## Search for the biaxial strain in the (001) plane that gives La2NiSnO6 (P2_1/c) a target volume per atom

At which biaxial strain in the (001) plane does La2NiSnO6 (P2_1/c) have a volume per atom of 13.382 Å³? A deviation of up to 0.010 Å³ is accepted. The search uses MACE-MPA-0 calculations run in MACE 0.3.16. No runs can be made at settings other than 0, +0.5, +1 and +1.5 %.

The search starts at 0 %. The result is 13.249 Å³. The current value is too low. It is known that stretching a crystal usually gives it more volume. The next setting is chosen on that basis. The run uses +1 %. It gives 13.386 Å³. The target of 13.382 Å³ is met within the tolerance. The search stops here.